I searched for the share of Fe replaced by Ru that gave FeSn (P6/mmm) a density of 9.165 g/cm³ within 0.060 g/cm³, calculating each setting with PET-OMat-S in UPET. The calculations could only be run at 0, 33.3, 66.7, 83.3 and 100 %.

My first run was at 83.3 %. It gave 8.888 g/cm³. Too low, and one point was not enough to know the direction. A second run at 100 % gave 9.134 g/cm³. The result was within the tolerance, which ended the search after two runs.